Volume per atom of Si5Ge3C4 (Pm) as a function of pressure

The question is what pressure brings the volume per atom of Si5Ge3C4 (Pm) to 12.598 Å³, give or take 0.060 Å³. It is settled by LDA calculations in CP2K 2026.2. No setting other than 0, 5, 10 and 15 GPa can be run.

A first run is made at 0 GPa. It gives 13.039 Å³. So far the result is too high. It is known that pressure lowers the volume per atom. The search therefore moves to 5 GPa, which gives 12.577 Å³. This lies close enough to the target of 12.598 Å³, and the search stops after two runs.